## Screening of crystals of three elements for a chosen maximum zone-centre phonon frequency without LO shift

The question is which of 12 crystals of three elements has a maximum zone-centre phonon frequency without LO shift of 327.2 cm⁻¹, within 20.0 cm⁻¹. The maximum zone-centre phonon frequency without LO shift is calculated with PBEsol in Quantum ESPRESSO 7.5, one candidate at a time. Known values of the volume per atom from earlier calculations are listed for all candidates.

<table>
<tr><th>candidate</th><th>structure</th><th>volume per atom (Å³)</th></tr>
<tr><td>CaHgBi</td><td>half-Heusler</td><td>30.262</td></tr>
<tr><td>BaSrGe</td><td>half-Heusler</td><td>38.983</td></tr>
<tr><td>La2I3Br3</td><td>P-6</td><td>33.719</td></tr>
<tr><td>HfCo2Si2</td><td>I4/mmm</td><td>12.941</td></tr>
<tr><td>Ca2ZnP2</td><td>I4/mmm</td><td>24.962</td></tr>
<tr><td>Ba2MgO3</td><td>P-3m1</td><td>16.782</td></tr>
<tr><td>La2TeS2</td><td>I4/mmm</td><td>28.910</td></tr>
<tr><td>GaAlP2</td><td>R3m</td><td>20.290</td></tr>
<tr><td>LaAgF4</td><td>R-3m</td><td>16.032</td></tr>
<tr><td>InBN2</td><td>P3m1</td><td>10.331</td></tr>
<tr><td>SrCaF4</td><td>R-3m</td><td>14.581</td></tr>
<tr><td>TiZnN2</td><td>I-42d</td><td>11.796</td></tr>
</table>

Earlier results for crystals of three elements show a trend. Those with a larger volume per atom mostly have a lower maximum zone-centre phonon frequency without LO shift. This guides the choice of candidates.

1. Run 1: HfCo2Si2. Result: 537.8 cm⁻¹.
2. Since the value is too high, GaAlP2 follows. Its volume per atom of 20.290 Å³ is larger. The calculation gives 438.8 cm⁻¹.
3. The target should lie near a volume per atom of 28.574 Å³, by a straight line through the last two results. La2TeS2 has 28.910 Å³, the nearest value left. The calculation gives 308.4 cm⁻¹.

This crystal matches the target of 327.2 cm⁻¹. The search is complete after three runs.